Search among crystals of space group Pm-3m for a crystal with the wanted volume per atom

This search goes through 9 crystals of space group Pm-3m one at a time, calculating the volume per atom with OFR2 in VASP 6.6.1, until one reaches 19.60 Å³ within 0.50 Å³. The mean atomic mass of every candidate is already known and is listed below.

```
candidate  mean atomic mass (u)
Zn3SnO                     66.2
Ca3SnO                     51.0
Ca3GaO                     41.2
Ni3PtSi8                   49.7
Al4Sb3As                   68.5
Ti3VN4                     31.3
Al4SbAs3                   56.8
Ba3GaO                     99.5
Sr3GaO                     69.7
```

Earlier results for crystals of space group Pm-3m show that those with a higher mean atomic mass mostly have a larger volume per atom, which guides the choice here.

First up is Ba3GaO, which gives 30.80 Å³. As the result is above the target, the next candidate should have a lower mean atomic mass. Al4Sb3As, at 68.5 u, comes out at 21.96 Å³. Linear estimate from the last two results: a mean atomic mass of about 60.2 u. The closest remaining candidate is Al4SbAs3, at 56.8 u, which gives 19.50 Å³. Al4SbAs3 gives 19.50 Å³, close enough to 19.60 Å³. Search closed after three runs.